I looked among 10 crystals that contain oxygen for a mean nearest-neighbour distance of 2.0961 Å, within 0.0300 Å. The mean nearest-neighbour distance was calculated for one candidate after another, with MACE-MPA-0 in MACE. I already had the mean atomic mass for each candidate, as given below.

```
candidate,mean atomic mass (u)
Zr2HfTiO8 (P2),44.7
HgGeH2O4 (Pmc2_1),42.4
Mg2SnO4 (Pbam),33.0
MgZnO2 (R-3m),30.4
Hf4Cd3SnO12 (Im-3),68.1
CaGeH2O4 (I-42d),22.3
La2GaInO6 (R-3),55.8
TiNi4SnO8 (F-43m),37.8
Cu2SeO (P-4m2),55.5
Sr2TaBiO6 (P4/mmm),66.1
```

For crystals that contain oxygen, earlier results indicate that a higher mean atomic mass mostly goes with a larger mean nearest-neighbour distance, and I chose the candidates with this in mind.

The first candidate is Mg2SnO4, and its mean nearest-neighbour distance comes out as 2.0538 Å.

That is too low, so I turned next to a crystal with a higher mean atomic mass: TiNi4SnO8, whose mean atomic mass is 37.8 u. It gives 1.9603 Å.

Here the result for TiNi4SnO8 went against the rule of thumb, away from the target. Since the mean atomic mass does not settle it, the search continues. Since the result is too low, the next candidate has a higher mean atomic mass. I chose Zr2HfTiO8 (44.7 u), which gives 2.0264 Å.

The linear estimate from the last two results is a mean atomic mass of about 52.0 u. Among the remaining crystals, Cu2SeO with 55.5 u is nearest, and its result is 2.0967 Å.

This is the crystal sought, with a value that matches 2.0961 Å within the tolerance.